### Finding the share of Sc replaced by Al at which ScN (rock salt) reaches a target lattice parameter a

The question for ScN (rock salt) is this: at which share of Sc replaced by Al does its lattice parameter a come to 4.419 Å, within 0.020 Å? Calculations with r2SCAN in VASP will tell us. In answering this, we are restricted to the settings at which a run can be made, namely 0, 25, 50, 75 and 100 %.

Starting at 75 %, we obtain 4.190 Å.

Since the result is too low and one point does not reveal the direction, we try 50 % next and obtain 4.316 Å.

A linear estimate from the last two runs places the target near 30 %. The nearest setting we can use is 25 %, and there the calculation gives 4.421 Å.

This meets the target of 4.419 Å within the tolerance, which brings the search to an end.